Selecting from crystals that contain lead a crystal of given mean nearest-neighbour distance

Which of 16 crystals that contain lead has a mean nearest-neighbour distance of 3.388 Å, within 0.050 Å? Calculations with AM05 in SIESTA answer this, one candidate at a time. What is known in advance is the mean atomic mass of each candidate, set out below.

<table>
<tr><th>candidate</th><th>mean atomic mass (u)</th></tr>
<tr><td>Sr4Hf4Pb4BiAs (P1)</td><td>155.51</td></tr>
<tr><td>TiPbSO2 (P4mm)</td><td>63.83</td></tr>
<tr><td>Y2AlSi2Pb (C2/m)</td><td>78.03</td></tr>
<tr><td>SiGePb2O8 (Pm)</td><td>53.59</td></tr>
<tr><td>ZnSnPb6Te5Se3 (Amm2)</td><td>143.89</td></tr>
<tr><td>LaTa3Pb3O12 (R3m)</td><td>78.70</td></tr>
<tr><td>Pb2TeS (P4/mmm)</td><td>143.51</td></tr>
<tr><td>BaPb (Cmcm)</td><td>172.26</td></tr>
<tr><td>PbZrO3 (cubic perovskite)</td><td>69.28</td></tr>
<tr><td>GeSnPb12 (R3m)</td><td>191.27</td></tr>
<tr><td>PbSe (rock salt)</td><td>143.09</td></tr>
<tr><td>Rb2CdPbCl6 (P4/mmm)</td><td>70.32</td></tr>
<tr><td>ZnPbF4 (Cmc2_1)</td><td>58.10</td></tr>
<tr><td>ZnPb3Te3Se (R3m)</td><td>143.59</td></tr>
<tr><td>Ga2PbTe4 (Cccm)</td><td>122.44</td></tr>
<tr><td>PbTe (NiAs type)</td><td>167.40</td></tr>
</table>

The candidates are chosen with a rule drawn from earlier results for crystals that contain lead, in which those with a higher mean atomic mass have mostly shown a larger mean nearest-neighbour distance.

1. A first calculation, for PbSe, gives 3.085 Å.
2. This is too low, so a crystal with a higher mean atomic mass comes next: BaPb, whose mean atomic mass is 172.26 u. It gives 3.392 Å.

That agrees with 3.388 Å within the tolerance, so this crystal is the one we were looking for.